The question is which of 10 crystals that contain chlorine has a degree of spin polarisation near the Fermi level of 80.0 %, within 4.0 %. I calculate the degree of spin polarisation near the Fermi level with rev-vdW-DF2 in VASP, one candidate at a time.

Earlier calculations give the volume per atom for each candidate, listed below.

```
candidate,structure,volume per atom (Å³)
CrRuCl6,R3,21.514
VCoN2Cl2,P-6m2,15.164
CrFeCl4,Cm,21.023
TiCl3,R-3,22.356
CoNiN2Cl2,Amm2,13.912
FeCl2,CdI2 type,20.251
ZrTiCl6,P-31m,24.919
MnMoAs2Cl2,Cm,19.403
AlFeCl2O2,Pmm2,15.404
Fe2PCl,P4mm,16.743
```

Earlier results for crystals that contain chlorine show that those with a larger volume per atom mostly have a higher degree of spin polarisation near the Fermi level, and I use that to guide the choice.

CoNiN2Cl2 goes first, at 3.5 %. Too low, so I move to a larger volume per atom. CrFeCl4 has 21.023 Å³ and comes out at 51.5 %. Since the result lies below the target, I pick ZrTiCl6, whose volume per atom is larger at 24.919 Å³. It gives 78.8 %. The search ends with ZrTiCl6 at 78.8 %, after three runs.